Search for a given minimum direct gap among crystals that contain selenium

Which of 10 crystals that contain selenium has a minimum direct gap of 3.82 eV, within a tolerance of 0.10 eV? To answer this, the minimum direct gap is computed for each candidate in turn with G0W0@PBE in VASP 6.6.1. The calculations rest on crystal structures obtained beforehand by relaxation with r2SCAN. The following table lists the candidates together with their mean atomic mass, which is already known.

| candidate | mean atomic mass (u) |
|---|---|
| SrSe (rock salt) | 83.3 |
| LiAsSe2 (Cc) | 60.0 |
| CdSe (wurtzite) | 95.7 |
| Zn4TeSe2S (P3m1) | 72.4 |
| Ge6Te5Se (Cm) | 96.1 |
| MgSe (rock salt) | 51.6 |
| KPH2SeO3 (Cm) | 24.9 |
| CaSe (rock salt) | 59.5 |
| CsAuSe (Cmcm) | 136.3 |
| BaSe (rock salt) | 108.2 |

For crystals that contain selenium, the minimum direct gap has been found in most cases to decrease as the mean atomic mass increases, which informs the selection of the next candidate.

The initial candidate, LiAsSe2, gives a value of 1.25 eV. The value lies below the target. The next candidate is therefore KPH2SeO3, with a lower mean atomic mass of 24.9 u, and its calculation yields 6.62 eV. A linear estimate based on the last two calculations gives a mean atomic mass of approximately 43.2 u. The search continues with MgSe, whose mean atomic mass of 51.6 u is the nearest available, and obtains 3.78 eV. With this value the search is complete, as this crystal meets the requirement.